Task: find the share of Te replaced by S at which the effective hole mass of MgZnCd2Te4 (I-4) reaches 0.46 mₑ, within 0.01 mₑ. Calculations with GLLB-SC in GPAW answer this. Geometries come from an earlier relaxation with PBEsol. The available settings are limited to 25, 50, 75 and 100 %. No other values can be run.

At 25 %, the result is 0.33 mₑ.

The opening run at the end of the available range fell short of the target. With one side excluded, 50 % is tried next. It gives 0.39 mₑ.

A straight line through the last two runs reaches the target near 79 %. The nearest available setting, 75 %, gives 0.46 mₑ.

With this result inside the tolerance, the search ends. It took three runs.